# Finding the thickness of a film with (110) faces that gives AlIr (CsCl type) the required density of states near the Fermi level

The question is at which thickness of a film with (110) faces the density of states near the Fermi level of AlIr (CsCl type) reaches 0.23 states/eV per atom, within 0.02 states/eV per atom. We answer it with PBEsol calculations in VASP. For this question, the choice is limited to 4.2, 8.5, 12.7 and 16.9 Å, since those are the only settings at which runs are possible.

At 8.5 Å, the result is 0.42 states/eV per atom. That is too high, and a single run does not tell us which way to move. A second run at 4.2 Å gives 0.75 states/eV per atom. That moved away from the target. We switch to the other side and run at 12.7 Å, which gives 0.28 states/eV per atom. The last step went the right way but not far enough. Going further, to 16.9 Å, gives 0.24 states/eV per atom. That meets the target within the tolerance, which ends the search after four runs.

The runs described above are listed here in the order in which they were carried out.

| thickness (Å) | DOS within 0.2 eV of the Fermi level (states/eV per atom) |
|---|---|
| 8.5 | 0.42 |
| 4.2 | 0.75 |
| 12.7 | 0.28 |
| 16.9 | 0.24 |